Using CP2K 2026.2 at the optB88-vdW level, we calculate the effective hole mass of 8 sheets that contain hafnium one at a time until a value of 0.19 mₑ, within 0.01 mₑ, is found. Earlier calculations provide the band gap for every candidate, as summarised in the following table.

```
candidate          form  band gap (eV)
HfSe2      single layer          0.728
Hf3Se5S        2 layers          0.743
HfO2       single layer          5.095
HfNCl      single layer          2.346
HfSeS          3 layers          0.675
Hf2SnS6    single layer          1.070
HfPtSe2S2  single layer          0.600
ZrHfS4         2 layers          1.119
```

For sheets that contain hafnium, earlier data suggest that the effective hole mass is mostly larger where the band gap is larger, which is used to direct the search.

We begin with ZrHfS4, for which the effective hole mass is 0.26 mₑ.

With the value too high, a smaller band gap is sought, and Hf3Se5S (0.743 eV) is selected. It returns 0.21 mₑ.

The result is above the target, so HfSeS, with a smaller band gap of 0.675 eV, is calculated next and gives 0.20 mₑ.

After three runs, HfSeS is found to give 0.20 mₑ, within tolerance of the target.